## Finding the biaxial strain in the (100) plane that gives Ge6SnPb (Pm) a wanted density

Question: what biaxial strain in the (100) plane gives Ge6SnPb (Pm) a density of 5.70 g/cm³, within 0.01 g/cm³? Runs at several settings with GFN1-xTB in tblite answer it. Only the following settings can be run: -2, -1, 0, +1 and +2 %.

A first calculation at 0 % gives 5.82 g/cm³. So far the result is too high. From physics we know that stretching a crystal usually lowers its density. Following that, the next run is at +1 %, which gives 5.76 g/cm³. From the last two results, a straight line meets the target at roughly +2.0 %. The run at +2 %, the closest available, gives 5.70 g/cm³. Since this lies within the tolerance, the setting is accepted and the search ends.